# Density of HfGeO4 (P-42_1m) as a function of biaxial strain in the (001) plane

Calculations with MACE-MPA-0 in MACE locate the biaxial strain in the (001) plane that brings the density of HfGeO4 (P-42_1m) to 7.71 g/cm³, within 0.02 g/cm³. The runs are restricted to -1.2, 0, +1.2 and +2.4 %.

Run one, at 0 %, gives 7.84 g/cm³.

The value so far is too high. Since stretching a crystal usually lowers its density, the next run uses +1.2 %, which gives 7.71 g/cm³. As this lies within the tolerance, no further runs are needed. The search took two runs.